ZnSnO3 (R-3): finding the thickness of a film with (0001) faces that gives a chosen electron affinity

We seek the thickness of a film with (0001) faces at which the electron affinity of ZnSnO3 (R-3) comes to 4.3 eV, within 0.1 eV. Each run is a calculation with PBE in GPAW 26.7.0. Runs are possible at 4.8, 9.5, 14.3 and 19.1 Å and at no other setting.

Starting at 19.1 Å, we obtain 5.3 eV. With the first run at the edge of the range and its value too high, one side of the range is closed. The next run is at 9.5 Å. Its value is 4.9 eV.

A further step in the same direction is needed. The run at 4.8 Å gives 4.3 eV. This meets the target of 4.3 eV within the tolerance. The search stops after three runs.

The following table gathers the runs just described. Their order is the order of execution.

```
thickness (Å)  electron affinity (eV)
19.1                              5.3
9.5                               4.9
4.8                               4.3
```